Candidates from 11 crystals that contain nickel are calculated one by one with PBE in VASP 6.6.1 until one has a volume per atom of 9.89 Å³ within 0.30 Å³. Known values of mean atomic mass for the candidates are given below.

| candidate | structure | mean atomic mass (u) |
|---|---|---|
| Nb4Zn5Ni3 | P6_3/mmc | 73 |
| NiRu | Cmmm | 80 |
| CoNi2Cu | Cmmm | 60 |
| GaNi2Bi | Pmn2_1 | 99 |
| Hf2Ni21C6 | Fm-3m | 57 |
| NdGaNi | Pnma | 91 |
| NiCu2Ag | F-43m | 73 |
| NiB2C2 | Pnnm | 21 |
| La4Ni13C4 | Cmmm | 65 |
| ScZn8Ni4 | I4/mmm | 62 |
| Be2AlNi3 | P-3m1 | 37 |

Earlier results for crystals that contain nickel show that those with a higher mean atomic mass mostly have a larger volume per atom, which guides the choice.

1. For the first candidate, CoNi2Cu, the volume per atom is 11.14 Å³.
2. Too high. The next candidate has a lower mean atomic mass: Hf2Ni21C6, at 57 u, gives 9.89 Å³.

It is thus the crystal sought, identified after two runs.